### A search of crystals of space group C2 for a prescribed Debye temperature

For 9 crystals of space group C2, the Debye temperature is not yet known. The crystal that reaches 122.95 K, within 10.00 K, is located by calculating the candidates successively with PBE in the unnamed plane-wave code.

Known in advance for all candidates is the mean atomic mass, as listed here:

\begin{tabular}{lr}
\hline
candidate & mean atomic mass (u) \\
\hline
Ga3In2As5 & 81.34 \\
GeSn3F8 & 48.40 \\
ZnHg2Te3 & 141.56 \\
Ga3In2Sb5 & 104.76 \\
GeC2O6 & 21.41 \\
Hf3GeO8 & 61.34 \\
Ga3In2N5 & 50.88 \\
Ga3In2P5 & 59.37 \\
Ta3NbP4 & 94.96 \\
\hline
\end{tabular}

Among crystals of space group C2, a higher mean atomic mass has generally gone together with a lower Debye temperature in earlier results, and the search makes use of this.

The search begins with Ga3In2N5. Its Debye temperature is calculated to be 490.14 K. The value lies above the target. The search therefore turns to Ga3In2Sb5, whose mean atomic mass of 104.76 u is higher, and obtains 220.69 K. Since the value is too high, ZnHg2Te3 is calculated next, its mean atomic mass (141.56 u) being higher. The result is 124.34 K. This crystal therefore meets the requirement, and the search ends.